Goal: the biaxial strain in its plane at which the mean nearest-neighbour distance of NbO2 (single layer) reaches 2.0731 Å, within 0.0008 Å. Calculations with MS2 in GPAW 26.7.0 answer this. At present, runs can be done only at -0.5, 0, +0.5 and +1 %.

Run 1 at 0 % gives 2.0673 Å. So far the result is too low, and stretching a crystal usually moves its atoms apart. The search therefore moves to +1 %, giving 2.0779 Å.

A linear estimate from the last two runs puts the target near +0.55 %. We run at +0.5 %, the closest available setting, and get 2.0726 Å. The result meets the target of 2.0731 Å within tolerance, and the search is complete.